Among 13 point defects in crystals that contain rhenium, we want one whose change in volume per atom is -0.6 %, within 0.1 %. The change in volume per atom is calculated for each candidate in turn, with PBE+D3(BJ) in VASP 6.6.1.

For each candidate, the distance to the site's neighbours from earlier calculations is listed below.

| candidate | crystal structure | defect | mean distance to neighbours (Å) |
|---|---|---|---|
| ReWSeS3 | P3m1 | 8.33% P | 2.4011 |
| NbReTeS3 | P3m1 | P-doped, cell of 24 atoms | 2.4110 |
| HfReSe2S2 | P-6m2 | Br-doped, cell of 24 atoms | 2.7195 |
| TaReMo2S8 | Imm2 | 6.25% Sb | 2.7679 |
| ReMoSe2S2 | C2/m | 12.5% Sb | 2.7654 |
| ReMoSn2S8 | Pmm2 | Bi-doped, cell of 24 atoms | 2.7370 |
| Hf3ReS8 | P-6m2 | Sb-doped, cell of 36 atoms | 2.6704 |
| ReSnS4 | P-6m2 | I-doped, cell of 24 atoms | 2.7855 |
| ReMo2S6 | Cm | 4.17% P | 2.4329 |
| ReW3S8 | Pmm2 | 12.5% Cl | 2.6912 |
| ReMoTeS3 | P3m1 | Se-doped, cell of 24 atoms | 2.5620 |
| Re2SeS3 | Pm | Cl-doped, cell of 24 atoms | 2.7817 |
| ReMo3S8 | Pmm2 | I-doped, cell of 24 atoms | 2.9625 |

Earlier results for point defects in crystals that contain rhenium show that a larger distance to the site's neighbours mostly goes with a larger change in volume per atom. We use that to guide the choice.

Starting with ReMoSe2S2 with 12.5% Sb, we get a change in volume per atom of 1.2 %.

The result is above target, so a smaller distance to the site's neighbours is called for. Se-doped ReMoTeS3 has 2.5620 Å and comes out at -0.6 %.

This crystal fits the requirement, which wraps up the search after two runs.